Target: a band gap of 0.32 eV for B6PN5 (P-62m), within 0.04 eV. The setting varied is pressure, and each run is carried out with GFN1-xTB in tblite 0.8.0. Only the settings 0, 1.5, 3, 4.5 and 6 GPa are available for runs in this workflow.

At 4.5 GPa, the initial run yields 0.46 eV.

This is too high, and one run does not show which way to go, so a second run is made at 1.5 GPa. It gives 0.82 eV.

A linear estimate from the last two results puts the target at roughly 5.7 GPa, so the next run is at 6 GPa. It gives 0.33 eV.

The value of 0.33 eV at 6 GPa is within tolerance, so the search is complete after three runs.